The task here is to find the pressure that brings the minimum direct gap of MgZnSe2 (P6_3mc) to 2.88 eV, with a tolerance of 0.03 eV. The answer comes from calculations with HSE06@PBE using GPAW 26.7.0. The crystal structures were relaxed beforehand with LDA, a different method from the one used for these values. Calculations are available only at the following settings: 0, 2, 4 and 8 GPa.

The first run, at 0 GPa, gives 2.79 eV. Since the first run already sat at one end of the range of settings and its value was too low, the remaining candidates all lie on one side of it. Of these, 4 GPa comes next, and it gives 3.05 eV.

If we draw a straight line through the last two results, it meets the target near 1.4 GPa. We run at 2 GPa, the closest setting available, and obtain 2.93 eV. The results for 0 GPa and 2 GPa enclose the target of 2.88 eV. These two settings are neighbours, so there is nothing in between to try, and neither result lies within the tolerance. The closest result is the one for 2 GPa, namely 2.93 eV. On a straight line between the two, the target corresponds to roughly 1.3 GPa.